### Finding the strain along [11-20] under uniaxial stress that gives In6SbAs3N2 (P3m1) a set volume per atom

Find, with LDA in VASP 6.6.1, the strain along [11-20] under uniaxial stress that gives In6SbAs3N2 (P3m1) a volume per atom of 23.663 Å³ within 0.010 Å³. The calculations can be run at -3, -2, -1 and 0 % and at no other setting.

The run at 0 % comes out at 23.817 Å³. The current value is too high. As stretching a crystal usually gives it more volume, -1 % is the setting to try next. It gives 23.734 Å³. Drawing a straight line through the last two results gives roughly -1.9 %. The closest setting, -2 %, yields 23.668 Å³. The target of 23.663 Å³ is met within the tolerance, and the search stops here.

The runs are listed below in the order in which they were made.

```json
[
  {"strain (%)": 0, "volume per atom (Å³)": 23.817},
  {"strain (%)": -1, "volume per atom (Å³)": 23.734},
  {"strain (%)": -2, "volume per atom (Å³)": 23.668}
]
```